There are 15 films that contain chlorine. We need one with an electron affinity of 2.6 eV within 0.1 eV. Each candidate is run separately with PBE in VASP 6.6.1. The table lists the band gap for each candidate, from earlier calculations.

| candidate | crystal structure | film | band gap (eV) |
|---|---|---|---|
| CsRbPtCl6(110) | F-43m | 3.7 Å | 2.3 |
| LaCl3(0001) | P6_3/m | 8.8 Å | 3.6 |
| K2NaCl3(110) | I4/mmm | 6.2 Å | 4.8 |
| NaAgCl2(110) | – | 8 Å, Ag at the surface | 2.3 |
| Li2BrCl(110) | P4/mmm | 16.0 Å | 5.4 |
| Cs2LiCl3(110) | Cmcm | 8.4 Å | 4.3 |
| KNaCl2(110) | – | 8 Å, K at the surface | 4.3 |
| K4NaCl5(11-20) | R-3m | 4.4 Å | 4.5 |
| NaLiCl2(110) | – | 8 Å, Li at the surface | 4.5 |
| K3BrCl2(001) | Immm | 6.9 Å | 3.9 |
| Na5Br4Cl(100) | I4/mmm | 6.3 Å | 3.3 |
| Rb2TeCl6(111) | Fm-3m | 18.3 Å | 2.7 |
| Tl2Ag2AsCl(100) | Pmn2_1 | 4.6 Å | 1.2 |
| GdCl3(0001) | P6_3/m | 8.1 Å | 1.7 |
| CsAgCl2(001) | Cmcm | 5.8 Å | 2.8 |

The choice follows a trend seen in earlier results. For films that contain chlorine, those with a larger band gap mostly have a smaller electron affinity.

We start with Cs2LiCl3(110). Result: 1.0 eV. The result is below target. We move to a smaller band gap and pick CsAgCl2(001) (2.8 eV). Result: 2.6 eV. That matches the target of 2.6 eV. This is the crystal sought.